**Which of the crystals of space group Pmmm reaches the wanted mean nearest-neighbour distance?**

This report follows a search among 9 crystals of space group Pmmm. The target is a mean nearest-neighbour distance of 2.26 Å within 0.03 Å, and we calculate each candidate with MACE-MPA-0 in MACE 0.3.16. For every candidate, the mean atomic mass is known in advance. The table lists it.

\begin{tabular}{lr}
\hline
candidate & mean atomic mass (u) \\
\hline
CoNiPtRu & 103 \\
BaSrZrHfO6 & 59 \\
Hf4TiSiGeSnO16 & 52 \\
Fe2Co3Ag3 & 77 \\
ZrWSi2 & 83 \\
MnFePdPt & 103 \\
Lu2CoRhC2 & 89 \\
Zr3SiO8 & 36 \\
Cd4Se3S & 90 \\
\hline
\end{tabular}

The search relies on earlier results for crystals of space group Pmmm, in which a higher mean atomic mass mostly comes with a larger mean nearest-neighbour distance.

1. The search begins with Fe2Co3Ag3. Its mean nearest-neighbour distance is 2.61 Å.
2. We are above the target and move to a lower mean atomic mass: Hf4TiSiGeSnO16, at 52 u, yields 1.94 Å.
3. By linear estimate from the last two results, the target lies near a mean atomic mass of 64 u. The closest remaining candidate, BaSrZrHfO6 at 59 u, gives 2.26 Å.

The result identifies this crystal as the one sought, which completes the search.